**Setting the biaxial strain in the (010) plane to reach a target strain normal to the plane in Zr3TiN4 (Pmmm)**

The aim was a strain normal to the plane of 0.8 % for Zr3TiN4 (Pmmm), within 0.1 %, by varying the biaxial strain in the (010) plane. Calculations used PBE in VASP. Only -1.6, -0.8, +0.8 and +1.6 % are available as settings for the runs.

Starting at +0.8 %, we obtain -0.4 %. The current result is too low. Because a crystal that is stretched in a plane usually gets thinner across it, the search moved to -1.6 %, which gave 0.7 %. This meets the target within the tolerance. The search required two runs.